Selecting from crystals of space group Amm2 by minimum optical phonon frequency

We seek a crystal among 12 crystals of space group Amm2 with a minimum optical phonon frequency of 74.3 cm⁻¹, within 3.0 cm⁻¹. The minimum optical phonon frequency is computed for one candidate at a time. The calculations use SevenNet-0 in SevenNet.

The bulk modulus of every candidate is known from earlier calculations. It is shown below.

| candidate | bulk modulus (GPa) |
|---|---|
| SrHf2PbO6 | 131 |
| YZrPt2 | 120 |
| VMnAlB2 | 213 |
| Ta2NbN3 | 331 |
| BaSrRu2O6 | 136 |
| BaHf2PbO6 | 144 |
| WMoSi3Ge | 196 |
| Ba2TiPbO6 | 87 |
| SrCaTa2O6 | 129 |
| CaHf2PbO6 | 124 |
| CaZr2PbO6 | 100 |
| Na2TaNbO6 | 56 |

The choice rests on earlier results for crystals of space group Amm2. There, a higher bulk modulus mostly comes with a higher minimum optical phonon frequency. First candidate: Ba2TiPbO6, with a minimum optical phonon frequency of 69.3 cm⁻¹. The result lies below the target. So we move to a higher bulk modulus. CaZr2PbO6, with 100 GPa, gives 47.7 cm⁻¹. CaZr2PbO6 did not behave as expected. Its value moved away from the target. The bulk modulus alone does not decide the result. We continue. Since the value lies below the target, BaHf2PbO6 is chosen next for its higher bulk modulus of 144 GPa. It yields 29.7 cm⁻¹. The value for BaHf2PbO6 moved further from the target. The tendency with bulk modulus does not hold here. The search proceeds. Since the value falls short, the search moves to VMnAlB2, whose bulk modulus of 213 GPa is higher. It gives 142.6 cm⁻¹. A straight line through the last two results puts the target at a bulk modulus of about 171 GPa. Among those left, WMoSi3Ge comes nearest, at 196 GPa. It gives 72.7 cm⁻¹. This matches the target of 74.3 cm⁻¹. The crystal sought is found after five runs.